This section records a search for the pressure at which the volume per atom of Al2Ga2B3As7 (I-4m2) equals 18.7 Å³ to within 0.1 Å³. All runs used PET-OMat-S in UPET 0.3.1. Calculations are possible at 0, 2.5, 5 and 10 GPa only, and at no other setting.

I started at 10 GPa, which gives 17.4 Å³. The current value is too low. From physics, pressure lowers the volume per atom. The next setting is therefore 5 GPa, and there the value is 18.2 Å³.

A straight line through the two latest runs points to about 1.9 GPa. The nearest available setting is 2.5 GPa, where I obtained 18.7 Å³. This is within the tolerance, so I ended the search here.